This memo sets out a search among 10 crystals of the NiAs type for a Young's modulus of 127 GPa within 3 GPa, calculating one candidate at a time with MACE-MPA-0 in MACE. Earlier calculations give the following values of volume per atom for the candidates.

```
candidate  volume per atom (Å³)
PdSb                       21.1
NiSb                       17.7
PtBi                       23.6
TiAl                       16.4
NiTe                       18.7
PtSb                       21.5
GaP                        17.1
InN                        13.2
TaC                        11.6
MgTe                       26.6
```

Past results for crystals of the NiAs type suggest that a larger volume per atom mostly means a lower Young's modulus, and this is used to guide the search. TaC was calculated first and gives 422 GPa. The value exceeds the target. We therefore moved to PtBi, whose volume per atom is larger at 23.6 Å³, and obtained 75 GPa. From the last two results, a linear estimate puts the target at a volume per atom of roughly 21.8 Å³. Among those left, PtSb is nearest with 21.5 Å³. It yielded 85 GPa. The straight line through the two latest results meets the target at a volume per atom of about 12.7 Å³. Among the remaining crystals InN, with 13.2 Å³, is closest, and its result is 126 GPa. That identifies the crystal sought. The search is complete after four runs.